The aim was to find which of 11 crystals that contain tungsten had a formation energy of -0.33 eV/atom, within 0.02 eV/atom. The formation energy was calculated for one candidate at a time with PBE+D3(BJ) in VASP.

For reference, the candidates' volumes per atom from earlier calculations were as follows.

| candidate | volume per atom (Å³) |
|---|---|
| VWTeS3 (P3m1) | 18.35 |
| W3SnTe4S4 (P3m1) | 21.76 |
| VW3Se3S5 (P3m1) | 18.08 |
| ReWSe4 (Pm) | 20.27 |
| ReW3Se2S6 (P3m1) | 17.97 |
| W3MoS8 (Pm) | 17.69 |
| Zr2WMoS8 (Pm) | 18.96 |
| TaW3Se8 (Pmm2) | 20.15 |
| W3MoSe8 (Pmm2) | 19.84 |
| NbW2MoSe8 (P3m1) | 20.12 |
| PtWS4 (P2/m) | 18.28 |

The choice of candidates followed a trend seen in earlier results for crystals that contain tungsten: where the volume per atom was larger, the formation energy was mostly higher as well.

1. First, W3MoSe8 was calculated. Its formation energy came out as -0.59 eV/atom.
2. Since the value fell short of the target, W3SnTe4S4 was chosen for its larger volume per atom of 21.76 Å³. Its result was -0.34 eV/atom.

This was the crystal sought, and the search for -0.33 eV/atom ended after two runs.